# A target band gap among crystals that contain tellurium

Among 14 crystals that contain tellurium, one with a band gap of 0.8 eV is sought, within 0.1 eV. The band gap comes from PBEsol+D3 runs in GPAW, one candidate after the other. Before these calculations, each structure was relaxed with r2SCAN. Each candidate's mean atomic mass, known beforehand, is given below.

\begin{tabular}{lrr}
\hline
candidate & structure & mean atomic mass (u) \\
\hline
BiSbTe3 & C2/m & 142.71 \\
Mg4Te3Se & P-4m2 & 69.87 \\
GaBi2SbTe6 & Cm & 137.50 \\
Zn3CdTe2Se2 & P3m1 & 90.21 \\
SrTe2O6 & Cmcm & 48.76 \\
MgCd2TeSe2 & Cmc2\_1 & 89.11 \\
MgZn3Te4 & P-43m & 91.36 \\
MgZnTe2 & P-4m2 & 86.22 \\
In2CuAsTe2 & I-4m2 & 103.88 \\
Cd2TeSe & R-3m & 107.85 \\
Cd3TeSe2 & Cmc2\_1 & 103.80 \\
Cd4Te3Se & P-43m & 113.93 \\
BaSrTe4O12 & Amm2 & 51.52 \\
ZnHgTeS & P3m1 & 106.41 \\
\hline
\end{tabular}

For crystals that contain tellurium, earlier results link a higher mean atomic mass to a smaller band gap in most cases, which helps pick the next candidate.

1. For ZnHgTeS, the first candidate, the band gap comes out as 0.0 eV.
2. Since the value is too low, MgZnTe2 is tried next for its lower mean atomic mass of 86.22 u. It gives 1.5 eV.
3. A straight line through the last two results puts the target at a mean atomic mass of about 95.64 u. MgZn3Te4 comes nearest among those left, at 91.36 u, and gives 1.3 eV.
4. The last result is too high. A higher mean atomic mass points to In2CuAsTe2 (103.88 u), which gives 0.0 eV.
5. The result falls short of the target, so a crystal with a lower mean atomic mass follows. Cd3TeSe2, with 103.80 u, gives 0.2 eV.

The search stops here. Judging by the results and the rule that guided the search, a crystal with 0.8 eV should have a mean atomic mass from 91.36 u to 103.80 u. No candidate still untried has a mean atomic mass in that window. The closest was MgZn3Te4, with 1.3 eV.